Among 12 films with (10-10) faces, we look for one with a maximum atomic spin moment of 2.139 μB, within 0.100 μB, calculating each candidate separately with PBE in Quantum ESPRESSO. Earlier calculations give the density of states near the Fermi level for every candidate, as shown in the table.

```
candidate	crystal structure	film	DOS within 0.2 eV of the Fermi level (states/eV per atom)
MnFeTe2(10-10)	P-3m1	3.6 Å	0.965
Ni3Au(10-10)	–	9 Å, Au at the surface	1.596
FeNi(10-10)	R-3m	3.6 Å	1.213
TiFeS2(10-10)	P-3m1	8.7 Å	0.833
Hf2CrN3(10-10)	P-3m1	5.5 Å	0.359
Mn3Zn3Te4Se2(10-10)	–	11 Å, Se at the surface	0.306
Cr3Sb2As(10-10)	–	10 Å, As at the surface	0.530
NiCu(10-10)	R-3m	4.4 Å	1.196
CoRh(10-10)	R-3m	5.3 Å	1.487
NiRu3(10-10)	–	9 Å, Ni at the surface	1.594
FeGe(10-10)	P6/mmm	7.2 Å	0.893
NbMnP2(10-10)	P-3m1	5.7 Å	0.633
```

The choice here is guided by earlier results for films with (10-10) faces: a higher density of states near the Fermi level mostly comes with a smaller maximum atomic spin moment.

Calculating NiRu3(10-10) first gives a maximum atomic spin moment of 0.057 μB. This is too low, so a crystal with a lower density of states near the Fermi level is tried next: FeGe(10-10), whose density of states near the Fermi level is 0.893 states/eV per atom. It gives 2.287 μB. A linear estimate based on the last two results points to a density of states near the Fermi level of about 0.940 states/eV per atom, and MnFeTe2(10-10), the nearest remaining candidate at 0.965 states/eV per atom, yields 3.848 μB. The rule of thumb did not hold for MnFeTe2(10-10), whose result lies further from the target. The density of states near the Fermi level alone does not decide the outcome, and the search continues. Since the value is too high, we turn to CoRh(10-10), with a higher density of states near the Fermi level of 1.487 states/eV per atom. The result is 2.075 μB. This crystal meets the target within the tolerance, which ends the search after four runs.